Calculations with PET-OMat-S in UPET are used to locate the biaxial strain in the (0001) plane at which the density of Y2Se2S (P-6m2) equals 3.991 g/cm³ to within 0.010 g/cm³. Runs are available only at -1, 0, +1 and +2 %.

A first calculation at +2 % yields 3.917 g/cm³.

Because stretching a crystal usually lowers its density, a value that is too low calls for a move toward 0 %. That run gives 4.060 g/cm³.

A linear estimate from the last two runs puts the target near +1.0 %. The closest setting available is +1 %, and it yields 3.987 g/cm³.

Result: +1 %, with 3.987 g/cm³, meets the target of 3.991 g/cm³.